**Matching a wanted band gap within crystals of space group I-4**

Among 9 crystals of space group I-4, find one with a band gap of 6.04 eV (tolerance 0.20 eV). Calculations: MS2 in GPAW 26.7.0, one candidate per run.

Here are the candidates with their mean nearest-neighbour distance, taken from earlier calculations:

\begin{tabular}{lr}
\hline
candidate & mean nearest-neighbour distance (Å) \\
\hline
AlGaAg2Te4 & 2.6593 \\
AlGaAg2Se4 & 2.4632 \\
Al4SeC2S & 2.0800 \\
MgSO4 & 1.5556 \\
Al2CdTe4 & 2.6568 \\
GeSnSe4 & 2.3948 \\
ZnSO4 & 1.5632 \\
Ga4SeC2S & 2.1231 \\
CdSO4 & 1.6023 \\
\hline
\end{tabular}

Among crystals of space group I-4, those with a larger mean nearest-neighbour distance have mostly had a smaller band gap in earlier results. That guides which candidate to try.

First candidate Al4SeC2S, result 1.77 eV. Too low. A smaller mean nearest-neighbour distance should help, so the next candidate is MgSO4, with a mean nearest-neighbour distance of 1.5556 Å. It gives 6.14 eV. So this one matches 6.04 eV, and the search ends here.